### ZnS (zinc blende): setting the density through the choice of share of Zn replaced by Hg

Which share of Zn replaced by Hg brings the density of ZnS (zinc blende) to 5.2 g/cm³, within 0.2 g/cm³? Calculations with PBEsol in VASP can answer this. Runs are possible at 0, 25, 50, 75 and 100 % and at no other settings.

At 100 %, the calculation gives 7.6 g/cm³. An extreme setting was used first, and the value it produced is too high. The remaining options are all on one side, so the next run is at 75 %, with the result 6.9 g/cm³. A straight line through the last two runs reaches the target at about 14 %. The nearest available setting is 25 %, which gave 5.3 g/cm³. With the result inside the tolerance, the search stops at this point.